The question here is at which strain along [001] under uniaxial stress the volume per atom of TiNiSi2 (P4/mmm) comes within 0.006 Å³ of 12.558 Å³. I answered it with PBEsol calculations in VASP. The answer has to come from runs at 0, +0.8, +1.6 and +2.4 %, as I cannot run at any other setting.

A first calculation at 0 % gives 12.434 Å³. So far the value is too low. Since stretching a crystal usually gives it more volume, I moved to +0.8 %, which gives 12.473 Å³.

The linear estimate from the last two runs is about +2.54 %. I used +2.4 %, the nearest setting available, and it gives 12.557 Å³. That result lies close enough to the target of 12.558 Å³, and the search stops after three runs.

All runs are collected in the following table in the order in which they were carried out.

```
strain (%)	volume per atom (Å³)
0	12.434
0.8	12.473
2.4	12.557
```